This search uses MACE-MPA-0+D3(BJ) in MACE to find the biaxial strain in the (0001) plane at which GaAlN2 (P3m1) reaches a volume per atom of 10.695 Å³ within 0.030 Å³. Only a fixed set of settings is available for the runs, namely -1.5, -0.75, 0, +0.75 and +1.5 %.

Our first calculation is at −0.75 %. The result is 10.826 Å³.

The result so far is too high. Since stretching a crystal usually gives it more volume, the next setting should lie on the side that corrects this, so we ran −1.5 %, which gave 10.697 Å³.

This meets the target within the tolerance, and the search stops here. All together, two runs were made.